The question was at which share of P replaced by As the effective electron mass of SiP2O7 (P2_1/c) reached 0.44 mₑ, within 0.01 mₑ. It was answered with PBEsol calculations in VASP. Runs were available for 25, 50, 75 and 100 %, and only for these.

Starting at 25 %, the calculation returned 0.73 mₑ.

With the first run at the end of the range and its value too high, only one direction was left to search. The run at 50 % followed and returned 0.57 mₑ.

Taking a straight line through the previous two runs, the target lay at about 70 %. 75 % was the nearest setting available and gave 0.49 mₑ.

From the last two runs, a linear estimate placed the target near 91 %. Since 100 % was the closest available setting, it was used, giving 0.44 mₑ.

With this the target of 0.44 mₑ was met within the tolerance, and the search stopped.

The following table records every run in the order it was made.

```
share replaced (%)  electron mass (mₑ)
25                                0.73
50                                0.57
75                                0.49
100                               0.44
```